Here the goal is a minimum direct gap of 4.32 eV for Li8GeO6 (R-3), to within 0.01 eV, by adjusting the biaxial strain in the (0001) plane. I did the calculations with PBEsol in VASP. Runs are only possible at -0.8, 0, +0.8 and +1.6 %, so I'll stick to those.

First I tried +1.6 %. That gives 4.07 eV. A run at one limit of the range gave a value that is too low. The search can only move inward from there. Next comes 0 %, with a result of 4.24 eV.

From a linear estimate on the last two runs, the target should be at about -0.75 %. I went with -0.8 %, the nearest option, and it gives 4.32 eV. Since this is within the tolerance, I ended the search here.